### Search among crystals that contain beryllium by effective electron mass

Among 14 crystals that contain beryllium, the aim is an effective electron mass of 0.42 mₑ within 0.02 mₑ. Candidates are calculated one after another with PBE in VASP.

Known values of band gap, from earlier calculations, are collected in the table below for all candidates.

| candidate | structure | band gap (eV) |
|---|---|---|
| Y2BeP2S | P-6m2 | 1.01 |
| Be3HgO4 | I-42m | 1.62 |
| Zn2Be2TeSe3 | Pmm2 | 1.50 |
| MgBeSe2 | P6_3mc | 2.60 |
| BeCd2TeSe2 | P3m1 | 0.92 |
| NaBe2BO3F2 | R32 | 5.64 |
| Be3Cd4Te6Se | R3m | 0.75 |
| BeCd2HgS4 | Pm | 1.00 |
| Be5TeS4 | I-4m2 | 1.51 |
| Be2Hg2SeS3 | P3m1 | 0.45 |
| MgBeO2 | Cm | 4.32 |
| Be2HgS3 | P6_3mc | 1.05 |
| ZnBeSe2 | I-42d | 2.41 |
| BeCd3Se2S2 | P3m1 | 1.00 |

Earlier results for crystals that contain beryllium show that those with a larger band gap mostly also have a larger effective electron mass. This guides the choice of candidates.

A first calculation, for Zn2Be2TeSe3, yields an effective electron mass of 0.18 mₑ. With the value below the target, MgBeO2 is tried next for its larger band gap of 4.32 eV. The result is 0.42 mₑ. With this crystal found, the search is complete after two runs.